This section searches 9 crystals of space group I4_1/amd that contain oxygen for a minimum direct gap of 3.860 eV within 0.100 eV, calculating one candidate after another with LDA in GPAW 26.7.0. The atomic positions and cell shapes come from an earlier relaxation with PBEsol. Known mean atomic mass of the candidates:

| candidate | mean atomic mass (u) |
|---|---|
| YVO4 | 34 |
| LiInO2 | 38 |
| CsReO4 | 64 |
| LiAlO2 | 16 |
| CaCu2O2 | 40 |
| SnO2 | 50 |
| LiGaO2 | 27 |
| BiVO4 | 54 |
| LiYO2 | 32 |

Earlier results for crystals of space group I4_1/amd that contain oxygen show that those with a higher mean atomic mass mostly have a smaller minimum direct gap. This guides the choice of the next candidate.

Starting with LiYO2, the calculated minimum direct gap is 4.372 eV. Since the value lies above the target, LiInO2 is chosen for its higher mean atomic mass of 38 u. It yields 2.552 eV. A linear estimate gives about 34 u for the mean atomic mass required. Among the candidates not yet calculated, YVO4 is closest at 34 u. Its result is 2.708 eV. No untried candidate has a mean atomic mass in the interval from 32 u to 34 u, which is where the results and the search rule put the wanted crystal. The search therefore stops here, after three runs. Of the crystals computed, LiYO2 came closest, with 4.372 eV.